Worked example: the strain along [010] under uniaxial stress at which SrSnO3 (Imma) reaches a given band gap

At what strain along [010] under uniaxial stress does the band gap of SrSnO3 (Imma) reach 2.52 eV, to within 0.01 eV? We answer this with calculations using r2SCAN in VASP 6.6.1. We are restricted to the settings 0, +1.2, +2.4 and +3.6 %, since runs are possible at these and at no others.

At +1.2 % the calculation gives 2.44 eV.
This is too low, and a single run cannot tell us which way to go, so a second run is made at +3.6 %. It gives 2.30 eV.
A linear estimate from the last two runs puts the target at roughly −0.2 %. The nearest setting we can use is 0 %, and there the result is 2.52 eV.
This meets the target of 2.52 eV within the tolerance, and the search ends after three runs.

The runs described above are listed in the table below, in the order in which they were carried out.

```
strain (%),band gap (eV)
1.2,2.44
3.6,2.30
0,2.52
```